**Search of crystals that contain rubidium for a set value of formation energy**

Which of 10 crystals that contain rubidium has a formation energy of -1.07 eV/atom, within 0.07 eV/atom? To answer this, the formation energy is calculated for one candidate at a time with PBE in Quantum ESPRESSO 7.5. The mean atomic mass of each candidate is already known and is listed below.

```
candidate,mean atomic mass (u)
Rb5ICl4 (P4/mmm),70
Rb4CuBiBr3 (P-6m2),95
Rb2WCl6 (Fm-3m),63
CsRbHfCl6 (F-43m),68
RbRu2SbO6 (P4/mmm),51
RbCd4As3 (P4/mmm),95
RbHf2AlSO5 (Pmmm),58
Rb2CaMgF6 (Fm-3m),35
CsRbCl2 (P4/mmm),72
RbKGeF6 (P3m1),35
```

Earlier results for crystals that contain rubidium show that those with a higher mean atomic mass mostly have a higher formation energy. This trend, which holds for crystals that contain rubidium, guides the choice of candidates.

The search starts with Rb2WCl6, which gives -1.39 eV/atom. The value is too low. A crystal with a higher mean atomic mass is taken next, Rb5ICl4 (70 u), and gives -1.79 eV/atom. With Rb5ICl4 the result moves the wrong way, so the mean atomic mass is only a rough guide. The search continues from here. Since the result falls short of the target, Rb4CuBiBr3 is chosen next for its higher mean atomic mass of 95 u. Its value is -1.04 eV/atom. This is the crystal sought, as its value is close enough to -1.07 eV/atom.